At which biaxial strain in the (001) plane does the in-plane stress of ZrPtSi (Pnma) equal 9.9 GPa, within 1.0 GPa? PBEsol calculations in the unnamed plane-wave code are used to answer this. Runs are available at -3, -1.5, +1.5 and +3 % and at no intermediate or further settings.

The first calculation is done at -1.5 % and gives -5.8 GPa.

The result so far is too low. Since more stretching needs more tensile stress, the next run used +3 %, which gave 9.6 GPa. The result is within the tolerance, which ends the search. In total, two runs were needed.